Finding the thickness of a film with (010) faces at which VWSi4 (Cmmm) reaches a target density of states near the Fermi level

The aim of this part is to find the thickness of a film with (010) faces at which the density of states near the Fermi level of VWSi4 (Cmmm) reaches 1.18 states/eV per atom, to within 0.03 states/eV per atom, using PBEsol calculations in GPAW 26.7.0. Only the settings 3.9, 7.8, 11.7 and 15.6 Å were available for the runs.

At 11.7 Å, the first calculation gives 0.60 states/eV per atom.

This is too low, and one run alone does not show which way to go, so a second run was made at 3.9 Å, which gives 1.19 states/eV per atom. This is close enough to the target of 1.18 states/eV per atom, so the search ended after two runs.